Which of 15 films with (100) faces has a net spin moment per atom of 1.5 μB, within 0.1 μB? Candidates are calculated one at a time with PBEsol in SIESTA 5.4.2. For each candidate, the density of states near the Fermi level is already known from earlier calculations and is shown in the table.

\begin{tabular}{lrrr}
\hline
candidate & crystal structure & film & DOS within 0.2 eV of the Fermi level (states/eV per atom) \\
\hline
SrMnCuAs2(100) & I-4m2 & 8.1 Å & 0.30 \\
MnAs(100) & Pnma & 10.8 Å & 0.52 \\
CoNi2(100) & C2/m & 6.0 Å & 1.46 \\
Fe2Ni3(100) & C2/m & 10.7 Å & 0.98 \\
VGeO4(100) & Cmmm & 9.5 Å & 0.30 \\
YMn2GeC(100) & Cmcm & 7.4 Å & 0.75 \\
FeNi3Pt(100) & – & 7 Å, Pt at the surface & 1.34 \\
Mn2CoNiP2(100) & Pmn2\_1 & 6.8 Å & 0.72 \\
CaCo2P2(100) & I4/mmm & 7.6 Å & 0.53 \\
LiZn2Ru(100) & – & 7 Å, Li at the surface & 0.61 \\
TiVO4(100) & I-4m2 & 3.7 Å & 0.55 \\
FeCoB2(100) & Pmn2\_1 & 7.5 Å & 0.61 \\
Fe2Co(100) & Fmmm & 4.2 Å & 1.32 \\
SrFePdGe2(100) & I-4m2 & 8.5 Å & 0.64 \\
CoNi4(100) & C2/m & 10.6 Å & 1.39 \\
\hline
\end{tabular}

The choice was guided by earlier results for films with (100) faces, in which a higher density of states near the Fermi level mostly comes with a larger net spin moment per atom.

The search begins with Fe2Co(100), which gives 2.5 μB. The value is above the target, and Mn2CoNiP2(100), with a lower density of states near the Fermi level of 0.72 states/eV per atom, is tried next. It gives 1.0 μB. From the last two results, a linear estimate gives roughly 0.92 states/eV per atom for the density of states near the Fermi level. The candidate left that comes nearest is Fe2Ni3(100) (0.98 states/eV per atom). It gives 1.5 μB. This crystal is therefore the one that was looked for.